Biaxial strain in the (001) plane as a control parameter for the density of AuPdSn8 (C222)

For AuPdSn8 (C222), the biaxial strain in the (001) plane is sought at which the density comes to 8.196 g/cm³, with a tolerance of 0.010 g/cm³. Each run is a MACE-MPA-0 calculation in MACE. Calculations are available only at -1, 0, +1 and +2 %.

The initial run is made at +2 % and gives 8.038 g/cm³.

It is known that stretching a crystal usually lowers its density. Given a result that is too low, the search continued with 0 %, which gave 8.194 g/cm³. This satisfies the tolerance around the target 8.196 g/cm³, and the search concludes after two runs.